## Adjusting the biaxial strain in the (0001) plane to reach a wanted Poisson's ratio in KYS2 (R-3m)

We want the biaxial strain in the (0001) plane at which KYS2 (R-3m) has a Poisson's ratio of 0.228. A deviation of up to 0.001 is acceptable. The calculations use PBEsol in Quantum ESPRESSO 7.5. Only the settings -1.5, -0.75, 0, +0.75 and +1.5 % are available for the calculations.

We begin at −1.5 %. The result is 0.246.
The first setting lies at the end of the range. Its value is too high. So the search continues on the one side that is left, with −0.75 %. This gives 0.241.
A straight line through the last two runs reaches the target at about +1.20 %. The nearest available setting is +1.5 %. It gives 0.226.
The target lies between the results at −0.75 % and +1.5 %. So we try +0.75 %, which lies between them. It gives 0.232.
The settings +0.75 % and +1.5 % are neighbours. The target 0.228 lies between their results. Neither result is within the tolerance, however. The closer of the two is +1.5 %, with 0.226. A straight line between the two results reaches the target at about +1.25 %.